Here, 13 crystals that contain gold are candidates. One of them should have a Debye temperature of 124.7 K, within 7.0 K. The candidates are calculated one by one with PET-MAD-S 1.6, using UPET 0.3.1. The volume per atom of each candidate is known from earlier calculations. The values are listed below.

```json
[
  {"candidate": "AuPdSnBi", "structure": "P3m1", "volume per atom (Å³)": 22.99},
  {"candidate": "CdAg2Au", "structure": "P-3m1", "volume per atom (Å³)": 18.15},
  {"candidate": "In5AgAu4", "structure": "Pm", "volume per atom (Å³)": 22.07},
  {"candidate": "InCu2Au", "structure": "P4/mmm", "volume per atom (Å³)": 15.36},
  {"candidate": "Ga2Au", "structure": "antifluorite", "volume per atom (Å³)": 18.84},
  {"candidate": "Zn2Au3", "structure": "R-3m", "volume per atom (Å³)": 16.48},
  {"candidate": "La2Au2GePb", "structure": "P3m1", "volume per atom (Å³)": 25.77},
  {"candidate": "InAuPd2", "structure": "P-3m1", "volume per atom (Å³)": 17.26},
  {"candidate": "MgAuF3", "structure": "cubic perovskite", "volume per atom (Å³)": 12.21},
  {"candidate": "InAuSb2", "structure": "R3m", "volume per atom (Å³)": 31.75},
  {"candidate": "Al2Au", "structure": "antifluorite", "volume per atom (Å³)": 18.25},
  {"candidate": "Cu3AuSn4", "structure": "C2/m", "volume per atom (Å³)": 19.76},
  {"candidate": "InAuSe2", "structure": "P3m1", "volume per atom (Å³)": 28.08}
]
```

Among crystals that contain gold, a larger volume per atom has mostly been found together with a lower Debye temperature. The choice of candidates is guided by this.

First, Zn2Au3 is calculated. The result is 140.5 K.

The result is too high. A larger volume per atom is therefore sought. CdAg2Au is chosen (18.15 Å³), and it gives 177.7 K.

For CdAg2Au, the value moved the wrong way. The volume per atom is therefore not the only factor. The search goes on. We are above the target and move to a larger volume per atom: AuPdSnBi, at 22.99 Å³, yields 131.3 K.

The target of 124.7 K is met by this crystal. The search stops here.